For HfO2 (fluorite), the question is which isotropic strain gives a band gap of 3.76 eV, within 0.01 eV. Calculations with PBEsol, run in the unnamed code, are used to answer it. For this question, results exist at -3, -2.5, -2, -1.5, -1, -0.5, 0, +0.5, +1, +1.5, +2, +2.5 and +3 % only.

The search starts at 0 %, and the value there is 3.69 eV. The value is below the target. One run alone does not show the direction, so we try −2.5 % next and obtain 3.86 eV. From the last two runs, a linear estimate places the target at roughly −1.03 %. The next run is at −1 %, the closest available setting, and yields 3.75 eV. This meets the target within the tolerance, and the search stops after three runs.